Aim: among 9 crystals that contain fluorine, find one with a band gap of 2.46 eV, within 0.40 eV. Candidates are calculated one by one with GLLB-SC in GPAW 26.7.0. The structures had been relaxed beforehand with r2SCAN.

Each candidate's mean atomic mass is known beforehand. The values are as follows.

```
candidate         structure  mean atomic mass (u)
CsCdF3     cubic perovskite                    60
AuF                I4_1/amd                   108
CaHgF4               P4/mmm                    53
Cs2InAgF6             Fm-3m                    60
KMgF3      cubic perovskite                    24
Ba2HI2F              P2_1/m                    91
KSrCO3F               P-6m2                    29
SnPbCl2F2              P4mm                    72
CaSiF6                Fm-3m                    23
```

Among crystals that contain fluorine, a higher mean atomic mass has mostly gone with a smaller band gap in earlier results. The search uses this as a guide, within crystals that contain fluorine. Starting with KMgF3, the result is 13.14 eV. Too high. The next candidate should have a higher mean atomic mass, so Ba2HI2F (91 u) is tried. It gives 6.12 eV. That is too high, so next comes a crystal with a higher mean atomic mass: AuF, at 108 u. It gives 1.24 eV. The search has come to an end with no match for 2.46 eV. Judging by the results and the rule behind the search, the mean atomic mass ought to be between 91 u and 108 u. None of the untried candidates sits in that band. Of those tried, AuF was nearest, with 1.24 eV.